## Which of the single layers has the wanted effective hole mass

Among 9 single layers, we look for one with an effective hole mass of 2.412 mₑ, within 0.090 mₑ. Each candidate is calculated in turn with GLLB-SC in GPAW. A relaxation with LDA preceded these calculations and fixed the structures.

Previous calculations supply the following values of band gap:

| candidate | band gap (eV) |
|---|---|
| Ba2GeSnSe4 | 0.8 |
| Ba2GeSnTe4 | 0.7 |
| SnSe | 1.2 |
| Pt2Sn2Se5S3 | 1.4 |
| PtSnS4 | 2.1 |
| PtSnSe4 | 1.5 |
| Ga4N3Cl3 | 4.5 |
| TiPbBr6 | 2.4 |
| GaIn3Se3S | 2.6 |

Within single layers, earlier results link a larger band gap to a larger effective hole mass in most cases. This points the search to the next candidate. The calculation for TiPbBr6, the first candidate, gives 1.205 mₑ. To raise the result, we choose Ga4N3Cl3, whose band gap of 4.5 eV is larger. The calculation gives 2.414 mₑ. This result lies within the tolerance, which identifies the crystal being searched for.